The electron affinity of P (single layer) as a function of the biaxial strain in its plane

Our aim is an electron affinity of 4.26 eV for P (single layer), within 0.01 eV, by choosing the biaxial strain in its plane. We find the right setting through PBE calculations done with GPAW. For this question, results are available only for -1.6, -0.8, 0, +0.8 and +1.6 %.

Our starting point is 0 %. There the result is 4.15 eV. The value is below the target. With only one run we cannot yet tell the direction, so we try +1.6 % next, which gives 4.04 eV. A straight line through the last two runs reaches the target at about -1.60 %. The nearest setting available is -1.6 %, which gives 4.26 eV. With this, the target of 4.26 eV is met within the tolerance, and we stop.

Let us collect the runs from this section in one table, keeping the order in which they were done.

```json
[
  {"strain (%)": 0, "electron affinity (eV)": 4.15},
  {"strain (%)": 1.6, "electron affinity (eV)": 4.04},
  {"strain (%)": -1.6, "electron affinity (eV)": 4.26}
]
```